For MnAl2Co (P4/mmm), we searched for the biaxial strain in the (110) plane at which the strain normal to the plane equals −1.10 % to within 0.20 %, using PBEsol as implemented in VASP. Only the settings -2.4, -1.2, +1.2 and +2.4 % are accessible in these calculations.

The first run, at −1.2 %, gives 1.15 %. Our value is too high. We know that a crystal that is stretched in a plane usually gets thinner across it, so the next setting to try is +2.4 %, and it yields −2.23 %. A straight line through the last two runs reaches the target at about +1.2 %. The nearest available setting is +1.2 %, which gives −1.10 %. With this, the target of −1.10 % is met within the tolerance, and the search is finished after three runs.